The question addressed is which of 11 crystals that contain rhodium reaches a density of states near the Fermi level of 0.268 states/eV per atom, within 0.020 states/eV per atom. The density of states near the Fermi level is obtained candidate by candidate from PBE calculations in CP2K. Prior to these calculations, all structures were relaxed with PBEsol.

Known values of the mean atomic mass are listed for each candidate in the table below.

```
candidate           mean atomic mass (u)
LiRh (WC type)                     54.92
Mn3Rh3Sn2 (P4mm)                   88.87
MnRhB2P2 (Pm)                      40.24
RhO2 (fluorite)                    44.97
AgRhRu2 (P3m1)                    103.23
RhO2 (rutile)                      44.97
AgRhIr2 (P3m1)                    148.81
Cu2PtRh (R3m)                     106.27
Mn2Au3Rh3 (P-4m2)                 126.19
NiCuRh (P3m1)                      75.05
TiRh3 (Cu3Au type)                 89.15
```

In earlier results for crystals that contain rhodium, the crystals with a higher mean atomic mass mostly also have a higher density of states near the Fermi level. The search makes use of this.

1. Starting with TiRh3, one obtains a density of states near the Fermi level of 0.861 states/eV per atom.
2. This is too high, so a crystal with a lower mean atomic mass is taken next. The choice is MnRhB2P2, with a mean atomic mass of 40.24 u, and it gives 0.271 states/eV per atom.

This result matches the target within the tolerance, so the crystal is the one being looked for. The search required two runs.